The aim was to identify the share of Co replaced by Ni at which Ta2Co (I4/mcm) has a lattice parameter a of 6.1220 Å, within 0.0050 Å. To this end, PET-OMat-S calculations were carried out with UPET 0.3.1. No runs are possible at settings other than 0, 25, 50, 75 and 100 %.

A first run at 75 % gave 6.1928 Å.

A second run at 25 % was made to determine the direction, since the first value was too high. It yielded 6.1409 Å.

The target is reached at about 7 % according to a straight line through the last two results. At 0 %, the closest available setting, 6.1199 Å was found.

The deviation from the target of 6.1220 Å is smaller than the tolerance, and the search was stopped at this point.